The question is at which biaxial strain in the (001) plane the maximum atomic spin moment of BaSrRu2O6 (Imm2) reaches 0.44 μB, within 0.02 μB. I answered it with LDA calculations in the unnamed code. You can't pick an arbitrary value here. Runs are possible only at -2, -1, 0, +1 and +2 %.

Starting at 0 %, the run gives 0.58 μB. Too high, but a single run doesn't show the trend. A second run at +1 % gives 0.66 μB. From the last two results, a straight line hits the target at roughly −1.7 %. The nearest setting, −2 %, gives 0.37 μB. Drawing a straight line through the last two points puts the target near −1.3 %. The closest setting I can use is −1 %, and it gives 0.45 μB. That is within the tolerance, so the search stops here.

The table below lists every run from above in the order it was carried out.

\begin{tabular}{lr}
\hline
strain (\%) & max. spin moment of an atom (μB) \\
\hline
0 & 0.58 \\
1 & 0.66 \\
-2 & 0.37 \\
-1 & 0.45 \\
\hline
\end{tabular}